At which strain along [110] under uniaxial stress does the band gap of HfSnO4 (P-42_1m) reach 4.25 eV, within 0.02 eV? Calculations with HSE06@PBE in GPAW 26.7.0 answer this. All calculations use structures relaxed earlier with r2SCAN. The accessible settings are limited to -3, -1.5, 0, +1.5 and +3 %.

At +1.5 %, the first result is 4.34 eV. Too high. One run gives no direction, so a second is made at −1.5 %: 4.50 eV. A straight line through the last two runs reaches the target at about +3.2 %. The nearest available setting, +3 %, gives 4.25 eV. The result is within the tolerance, so the search stops here, after three runs.